### Search among films that contain calcium for a specified electron affinity

Using SIESTA with LDA, the electron affinity is calculated for candidates from 9 films that contain calcium, one at a time, until one reaches 1.77 eV within 0.07 eV. Prior to these calculations, all structures had been relaxed using PBE. Earlier calculations give the following values of band gap for the candidates.

| candidate | crystal structure | film | band gap (eV) |
|---|---|---|---|
| Sr3Ca2PbCl12(11-20) | – | 8 Å, Ca at the surface | 3.7 |
| CaZrO3(100) | Pnma | 8.7 Å | 3.7 |
| CaCN2(11-20) | R-3m | 3.7 Å | 3.8 |
| CaHfPN(11-20) | R3m | 7.0 Å | 0.8 |
| Ca4AsPI2(010) | C2/m | 4.4 Å | 1.8 |
| CaSnO3(001) | Pnma | 5.6 Å | 1.8 |
| KCaCO3F(11-20) | P-6m2 | 7.7 Å | 4.0 |
| CaIF(11-20) | P6_3/mmc | 11.0 Å | 3.7 |
| CaGaGeH(11-20) | P3m1 | 6.2 Å | 0.4 |

For films that contain calcium, previous results indicate that the electron affinity is mostly smaller where the band gap is larger, and the search makes use of this.

1. First to be calculated is Sr3Ca2PbCl12(11-20), with an electron affinity of 2.41 eV.
2. This is too high, so a crystal with a larger band gap comes next: KCaCO3F(11-20), whose band gap is 4.0 eV. It gives 1.81 eV.

The result is within tolerance of the target, which identifies this as the crystal sought.